Out of 9 crystals that contain scandium, we wanted the one whose band gap is 3.805 eV, give or take 0.100 eV. Each candidate was calculated in turn with PBEsol, using GPAW 26.7.0. The crystal structures themselves had been relaxed beforehand with a different method, PBE.

Before starting, we already had the mean atomic mass for all candidates, given in the following table.

| candidate | structure | mean atomic mass (u) |
|---|---|---|
| Sc3InO6 | R3 | 34.57 |
| Sc3Zr3FeTe2 | Amm2 | 79.95 |
| ScGaN2 | Cm | 35.67 |
| ScTaPb2S6 | C2/m | 83.27 |
| Y2ScTaO7 | Cmmm | 46.88 |
| ScGaN2 | P4/mmm | 35.67 |
| Sc3Hf3FeTe2 | Amm2 | 109.04 |
| ScTaPd2Si2 | R3m | 82.49 |
| Y2ScAlO6 | P-6m2 | 34.57 |

For crystals that contain scandium, earlier results suggest a trend: the mean atomic mass and the band gap tend to move in opposite directions, so those with a higher mean atomic mass mostly have a smaller band gap. This guides which one to pick.

1. Starting with Sc3Hf3FeTe2, the calculated band gap is 0.000 eV.
2. Since the value falls short, the next candidate is ScGaN2 (Cm), whose mean atomic mass of 35.67 u is lower. The result is 2.471 eV.
3. Too low, so the next choice is a crystal whose mean atomic mass is lower. That is Sc3InO6, at 34.57 u, and it comes out at 3.745 eV.

This is close enough to the target of 3.805 eV, so the search ends here, after three runs.